Which of 10 films that contain sodium has an electron affinity of 3.962 eV, within 0.080 eV? The electron affinity is calculated with PBEsol in VASP, one candidate at a time. Here is the band gap for each candidate, taken from earlier calculations.

| candidate | crystal structure | film | band gap (eV) |
|---|---|---|---|
| Na5Br2Cl3(100) | C2/m | 4.5 Å | 4.655 |
| NaCl(110) | rock salt | 7.9 Å | 4.359 |
| Rb2Na3I5(110) | – | 11 Å, Rb at the surface | 3.223 |
| NaN3(100) | C2/m | 11.8 Å | 4.130 |
| Na3PS4(001) | I-43m | 13.8 Å | 2.397 |
| Na2MgCl4(100) | Pbam | 10.3 Å | 3.929 |
| NaSc2AgO4(010) | C2/m | 8.0 Å | 2.617 |
| Na2AgH3S3(100) | – | 11 Å, Ag at the surface | 1.680 |
| NaTlF2(11-20) | R-3m | 7.0 Å | 3.140 |
| Na2LiN3O6(010) | Imm2 | 15.4 Å | 2.123 |

The choice is guided by a trend seen earlier for films that contain sodium: those with a larger band gap tend to have a smaller electron affinity.

The search opens with NaSc2AgO4(010), and the result is 2.170 eV. That is too low, so a crystal with a smaller band gap is next: Na2AgH3S3(100), whose band gap is 1.680 eV. It gives 4.008 eV. This crystal fits the target, and the search ends here.